We searched among 12 crystals of space group I4/mmm for one with a Debye temperature of 394 K, within 8 K, calculating the Debye temperature of one candidate at a time with EAM in LAMMPS. From earlier calculations, the mean nearest-neighbour distance was available for all candidates, as shown here.

\begin{tabular}{lr}
\hline
candidate & mean nearest-neighbour distance (Å) \\
\hline
TiMo2 & 2.75 \\
Fe2CoNi & 2.51 \\
ZrPt8 & 2.76 \\
Fe2CoPd & 2.60 \\
Co2Cu & 2.50 \\
Cu5Ag3 & 2.70 \\
Fe2CoPt & 2.56 \\
Cu4Ag5 & 2.67 \\
Ta8Pd & 2.84 \\
Al2Cu & 2.57 \\
Co2Ag & 2.55 \\
CoNi8 & 2.49 \\
\hline
\end{tabular}

Earlier data on crystals of space group I4/mmm showed a larger mean nearest-neighbour distance mostly paired with a lower Debye temperature. The next candidate was chosen with this in mind.

A first run was made for Co2Ag, giving 330 K. The value lay below the target, so the search moved to a smaller mean nearest-neighbour distance. For CoNi8, with 2.49 Å, the calculation gave 458 K. Treating the last two results as lying on a straight line suggested a mean nearest-neighbour distance of about 2.52 Å, so Fe2CoNi, with 2.51 Å, was calculated next, yielding 347 K. Since the value was below the target, the search moved to a smaller mean nearest-neighbour distance with Co2Cu, at 2.50 Å, which gave 391 K. With the value inside the tolerance around the target of 394 K, this crystal was the answer, found after four runs.